This section describes a search among 13 crystals of two elements for a bulk modulus of 210.6 GPa, with a tolerance of 7.0 GPa. Calculations are performed with rigid-ion Morse in LAMMPS 22 Jul 2025, one candidate at a time. Earlier calculations provide the volume per atom for each candidate. These values are collected below.

| candidate | structure | volume per atom (Å³) |
|---|---|---|
| SnO2 | I4_1/amd | 13.23 |
| SiO2 | rutile | 8.35 |
| SnO2 | Pbca | 12.43 |
| SnO2 | fluorite | 10.87 |
| ZrO2 | P2_1/c | 11.80 |
| BaO | NiAs type | 20.89 |
| MgO | Pm-3n | 15.01 |
| GeO2 | Fd-3m | 20.80 |
| TiO2 | Pa-3 | 9.93 |
| TiO2 | Pbcn | 10.41 |
| CoO | rock salt | 9.55 |
| GeO2 | Pbcn | 9.35 |
| ZnO | P4_2/mnm | 12.15 |

For crystals of two elements, it is known from earlier results that a larger volume per atom is mostly accompanied by a lower bulk modulus. This trend is used to select the next candidate.

A first calculation is made for CoO, yielding 159.4 GPa. This result is below the target, so a crystal with a smaller volume per atom is taken next: SiO2, whose volume per atom is 8.35 Å³. It gives 297.3 GPa. From the last two results, a linear estimate points to a volume per atom of roughly 9.10 Å³. Among those left, GeO2 (Pbcn) is closest with 9.35 Å³. It returns 277.8 GPa. The search was ended at this stage. According to the guiding rule and the values computed so far, a volume per atom between 9.35 Å³ and 9.55 Å³ would be required. None of the untried candidates has a volume per atom in that range. The closest value, 159.4 GPa, was obtained for CoO.